**Screening of crystals that contain nickel by maximum zone-centre phonon frequency without LO shift**

A search was made among 15 crystals that contain nickel for a maximum zone-centre phonon frequency without LO shift of 316.19 cm⁻¹, within 2.00 cm⁻¹, with each candidate calculated in turn using MEAM in LAMMPS 22 Jul 2025. Previously calculated values of the volume per atom for the candidates were as follows.

| candidate | structure | volume per atom (Å³) |
|---|---|---|
| CoNi3 | Cu3Au type | 11.0 |
| Ni6Pt | C2/m | 11.6 |
| Mn2CoNi5 | Pmmm | 11.3 |
| Fe4CoNi | Amm2 | 11.6 |
| MnCoNi6 | Pmm2 | 11.2 |
| MnFe2Ni | Pmmm | 11.8 |
| MnFe2Ni5 | C222 | 11.4 |
| Mn2FeCo3Ni6 | Pmm2 | 11.3 |
| Ni8W | I4/mmm | 11.3 |
| Ni3Pd2 | I4/mmm | 12.6 |
| Fe4Co3Ni | P4/mmm | 11.6 |
| MnFe3Ni8 | C2/m | 11.3 |
| Co7Ni | Pmm2 | 11.0 |
| FeCoNi | P3m1 | 11.3 |
| Fe2CoNi | P2/m | 11.4 |

Earlier results for crystals that contain nickel showed that those with a larger volume per atom mostly had a lower maximum zone-centre phonon frequency without LO shift, and this guided the choice of candidates.

1. Starting with Ni6Pt, the calculation gave 270.05 cm⁻¹.
2. To raise the result, a candidate with a smaller volume per atom was selected, namely CoNi3 (11.0 Å³). It gave 316.81 cm⁻¹.

This crystal satisfied the requirement of 316.19 cm⁻¹, and the search closed after two runs.